To find the share of Ni replaced by Co that brings the mean nearest-neighbour distance of NiSi2 (fluorite) to 2.3596 Å (within 0.0020 Å), a series of PBE calculations was run in the unnamed code. Runs are available only at 0, 25, 50, 75 and 100 %.

At 50 %, the starting point, the result is 2.3219 Å. The result falls short of the target, and a single run cannot tell which way to move. At 75 %, the second run gives 2.3216 Å. Since the last step moved away from the target, the next run is at 0 %, on the opposite side. Result: 2.3596 Å. That is within tolerance of the target, so the search stops here.